Sought among 9 films with (11-20) faces: an ionisation energy of 4.59 eV, within 0.05 eV. Candidates are calculated one at a time with PBE+D3 in CP2K. Structures were relaxed beforehand with PBEsol. Each candidate's band gap is already known from earlier calculations:

```
candidate          crystal structure                   film  band gap (eV)
LaAlO3(11-20)                   R-3c                  8.0 Å          3.788
CdHgTeSe(11-20)                  R3m                  8.9 Å          1.034
Mg2ZnS3(11-20)                 P-3m1                  5.4 Å          0.214
Al2Ga3P5(11-20)                  R3m                  3.9 Å          2.022
AlInCdO4(11-20)                  R3m                  5.0 Å          1.015
Mg2ZnO3(11-20)                 P-3m1                  7.5 Å          1.137
GaInSb2(11-20)                  P3m1                  8.9 Å          0.947
Mg2Zn2Se3O(11-20)                  –  8 Å, O at the surface          1.673
MgGeAsP(11-20)                   R3m                  4.0 Å          1.311
```

Among films with (11-20) faces, those with a larger band gap have mostly had a higher ionisation energy in earlier results, which guides the search.

Candidate 1 is MgGeAsP(11-20), with an ionisation energy of 5.66 eV.

The result is too high, which points to a smaller band gap. The next candidate is therefore Mg2ZnS3(11-20), with a band gap of 0.214 eV, and it gives 4.59 eV.

Close enough to 4.59 eV, so this is the crystal sought.